### A density to order: choosing from crystals of space group P6_3/mmc

Using LDA in CP2K, I searched 9 crystals of space group P6_3/mmc for a density of 7.55 g/cm³, within 0.20 g/cm³, one calculation at a time. I started from the known mean atomic mass of each candidate:

| candidate | mean atomic mass (u) |
|---|---|
| MgSe2 | 60.75 |
| MoP | 63.46 |
| Na2Te | 57.86 |
| GaS | 50.89 |
| Ti3SiC2 | 32.62 |
| SiC | 20.05 |
| ScInO3 | 41.55 |
| MoTe2 | 117.05 |
| AlBiO3 | 56.79 |

In earlier results for crystals of space group P6_3/mmc, a higher mean atomic mass is mostly paired with a higher density. I used that pattern to decide which candidate to try. The first candidate is MoTe2, and its density comes out as 7.85 g/cm³. The result is above the target, so I picked MgSe2, whose mean atomic mass is lower at 60.75 u. It gives 4.14 g/cm³. Since the value is too low, I chose MoP, with a mean atomic mass of 63.46 u, which is higher. The result is 7.54 g/cm³. So this is the crystal the search was meant to find.